At what pressure is the volume per atom of MnHO2 (P2_1/c) equal to 8.4 Å³, within 0.1 Å³? We settle this with PBE+U calculations in SIESTA 5.4.2. Only the settings 0, 4, 8 and 16 GPa can actually be computed here.

A first run at 16 GPa comes out at 7.8 Å³.

We are too low at the moment. Recall that pressure lowers the volume per atom. Following that, we try 8 GPa next, which gives 8.2 Å³.

The last two runs, joined by a straight line, point to roughly 4.0 GPa. We take 4 GPa, the nearest option, which gives 8.4 Å³.

This lands close enough to 8.4 Å³, and we stop.